Identification of a crystal with a target effective electron mass among crystals that contain hydrogen

The question to be answered is which of 13 crystals that contain hydrogen has an effective electron mass of 1.373 mₑ, within 0.100 mₑ. The effective electron mass is calculated for one candidate at a time with LDA in CP2K. Before the values were computed, the structures were relaxed with HSE06+D3.

For each candidate, the minimum direct gap has been calculated previously. These values are collected in the table.

| candidate | minimum direct gap (eV) |
|---|---|
| H2C4NO (P2_1/c) | 3.20 |
| H2C5S2N2 (P2_1/c) | 1.79 |
| PbH9C3Cl (P2_1/m) | 4.13 |
| SnH9C3Cl (P2_1/m) | 4.94 |
| H27C17S (P-1) | 2.65 |
| H4SeCN2 (Pmc2_1) | 2.85 |
| HgH6C2 (P2_1/c) | 4.20 |
| H15C14SO (P-1) | 0.88 |
| TeH27C17 (P-1) | 2.13 |
| HgH4C3NCl2 (P-1) | 2.77 |
| H3SeC4 (P2_1/c) | 2.52 |
| H7C11N (P2_1/c) | 2.19 |
| H2C9S2I2N2 (P-1) | 1.46 |

Among crystals that contain hydrogen, a larger minimum direct gap has mostly been found to go with a smaller effective electron mass. The choice of candidates is guided accordingly. The search is begun with HgH4C3NCl2, for which 1.979 mₑ is obtained. Since the result exceeds the target, the next candidate should have a larger minimum direct gap. H2C4NO is chosen (3.20 eV), and 2.996 mₑ is obtained. The result for H2C4NO has moved away from the target, contrary to the rule of thumb, so the minimum direct gap is evidently not all that matters. The search is nevertheless continued. Since the result exceeds the target, the next candidate should have a larger minimum direct gap. SnH9C3Cl is chosen (4.94 eV), and 0.657 mₑ is obtained. A straight-line estimate gives a minimum direct gap of approximately 4.41 eV for the target. Of the candidates left, HgH6C2 lies nearest, at 4.20 eV, and a value of 1.369 mₑ is found. This crystal meets the target within the tolerance, and no further candidates are examined after four runs.